The candidates are 13 crystals of space group Pm, and the target is a minimum direct gap of 0.34 eV, within 0.05 eV. Calculations with rev-vdW-DF2 in VASP 6.6.1 treat them one at a time. The search can draw on the mean atomic mass, which is known for every candidate:

| candidate | mean atomic mass (u) |
|---|---|
| ZrHfSn2S8 | 64 |
| Ge2Sn2TeS3 | 76 |
| WSiP2O8 | 33 |
| Ge3SnO4 | 50 |
| Mo4Te7Se | 113 |
| GeSb2Te3Se | 111 |
| Ge4Te3S | 88 |
| WTeS | 114 |
| Sn4SeS3 | 81 |
| Ge3SnS4 | 58 |
| Ag2C2SN2O | 39 |
| HfPtSe3S | 107 |
| W2Mo2Te7Se | 128 |

Within crystals of space group Pm, those with a higher mean atomic mass have mostly shown a smaller minimum direct gap in earlier results, and the selection follows this rule.

Calculation starts with Ge2Sn2TeS3, whose minimum direct gap comes out at 0.50 eV. The value is too high, which points to a higher mean atomic mass. The next candidate, Ge4Te3S at 88 u, gives 0.32 eV. After two runs, Ge4Te3S gives 0.32 eV and meets the target.